At which thickness of a film with (110) faces does Ta2O5 (Cmmm) reach an ionisation energy of 7.915 eV, within 0.020 eV? We answer this with HSE06@PBE calculations in GPAW. Prior to these calculations, each structure was relaxed using PBE. Runs can only be done at 3.7, 7.4, 11.1 and 14.9 Å.

The first run, at 11.1 Å, gives 7.739 eV. Since the result falls short and a single run cannot show the direction, we probe 3.7 Å. The result is 8.016 eV. The results at 3.7 Å and 11.1 Å enclose the target, so 7.4 Å comes next and yields 7.920 eV. This lies within the tolerance of the target, so the search ends after three runs.

The following table gives each run in turn, from first to last.

```
thickness (Å)  ionisation energy (eV)
11.1                            7.739
3.7                             8.016
7.4                             7.920
```